Finding the pressure that gives Al3GaB2N6 (P3m1) a set minimum direct gap

At which pressure does Al3GaB2N6 (P3m1) reach a minimum direct gap of 4.22 eV, within 0.02 eV? r2SCAN calculations in VASP answer this. The available settings are 0, 2.5, 5 and 10 GPa, and no others.

Start at 0 GPa, which gives 4.06 eV. Since the first run, at an end setting, already gave a value that is too low, only one side is left. Next: 2.5 GPa, giving 4.14 eV. A linear estimate puts the target at about 5.0 GPa, so 5 GPa is next and gives 4.21 eV. The result is close enough to 4.22 eV, so the search is complete after three runs.